### Matching a wanted band gap within a set of crystals of space group Cm

We want to find, among 10 crystals of space group Cm, a crystal whose band gap is 1.588 eV, allowing 0.100 eV. The band gap is calculated for one candidate after another with PBEsol in SIESTA. The geometry of each crystal comes from an earlier relaxation with r2SCAN. The following table shows the mean atomic mass, which is known for every candidate.

```
candidate   mean atomic mass (u)
W4MoC5                      89.1
Ta3NbN5                     78.4
Cu4SiSnTe6                  97.2
NbIn2SbO8                   47.7
Sc3B5N8                     18.8
Sc2GaIn3N6                  49.0
GaAl3N4                     25.8
YSc2InN4                    43.7
Al3B5N8                     15.4
TaNb5CN2                    76.2
```

Earlier results for crystals of space group Cm show that those with a higher mean atomic mass mostly have a smaller band gap, and this guides the choice. The first candidate is Sc2GaIn3N6, and its band gap comes out as 1.338 eV. The result falls short of the target. Next comes NbIn2SbO8, with a lower mean atomic mass of 47.7 u, and it gives 1.654 eV. With this crystal the target of 1.588 eV is met, and the search ends after two runs.